Among 12 crystals of three elements, a crystal with a mean nearest-neighbour distance of 2.50 Å, within 0.02 Å, was sought. Candidates were calculated one after another using sX-LDA in VASP 6.6.1. The candidates and their known mean atomic mass were as follows.

```
candidate	mean atomic mass (u)
Al2SbAs (P-6m2)	63
LiMgSb (half-Heusler)	51
MnNiF6 (R-3)	28
Al2TeSe (P3m1)	65
In2TeSe (P3m1)	109
HgCdSe2 (Cm)	118
Zr2PtS6 (P-31m)	63
MgAuSb (half-Heusler)	114
La3YO (Pm-3m)	104
ZrPt2S6 (P-31m)	75
La3InO (Pm-3m)	110
Ga2TeSe (P3m1)	87
```

The choice was guided by earlier results for crystals of three elements: in most of them, a higher mean atomic mass came with a larger mean nearest-neighbour distance.

The first calculation, for MnNiF6, gave 1.80 Å. Since the last result fell short of the target, La3YO was tried next, as its mean atomic mass of 104 u was higher. It gave 2.78 Å. A straight line through the last two results gave about 82 u for the mean atomic mass at the target. The candidate left closest to this was Ga2TeSe, at 87 u, and it gave 2.50 Å. This crystal was accepted as the one sought, which ended the search.